Goal of this workflow: among 11 films that contain antimony, find one whose surface energy is within 0.04 J/m² of 0.25 J/m². The candidates are calculated one at a time in VASP 6.6.1 at the PBE level. Earlier calculations give the mean nearest-neighbour distance of all candidates, collected in the following table.

```
candidate           crystal structure    film  mean nearest-neighbour distance (Å)
Zr2Co2SbP(11-20)                  R3m   4.2 Å                               2.3328
AlGaIn2Sb4(11-20)                 R3m   9.1 Å                               2.7477
InAlSb2(010)                       Cm   8.6 Å                               2.8185
LaPd2Sb2(100)                  P4/nmm   7.1 Å                               2.7769
FeSbO4(110)                    I4_1md   4.7 Å                               1.9192
TiGaSb(100)                      Fdd2   6.7 Å                               2.7023
AlSb(110)                 zinc blende  13.1 Å                               2.6862
KSb2(010)                        C2/m   6.3 Å                               3.0445
In5SbAs2P2(100)                  Imm2   8.7 Å                               2.6214
AlNi2Sb(100)                   Pmn2_1   3.9 Å                               2.4009
Al3In2SbAs4(11-20)                R3m   4.3 Å                               2.4944
```

Among films that contain antimony, a larger mean nearest-neighbour distance has mostly gone with a lower surface energy in earlier results, and the search uses this to choose candidates.

Our first calculation is for FeSbO4(110), with a result of 0.86 J/m². The result is above the target. Next is Zr2Co2SbP(11-20), whose mean nearest-neighbour distance is larger at 2.3328 Å, and it comes out at 1.63 J/m². This did not go as the rule of thumb suggested: Zr2Co2SbP(11-20) took us further from the target, so there is more to it than the mean nearest-neighbour distance. We need to come down, so we try KSb2(010), whose mean nearest-neighbour distance of 3.0445 Å is larger. The calculation gives 0.26 J/m². Since the value is within the tolerance, this is the crystal the search was meant to find.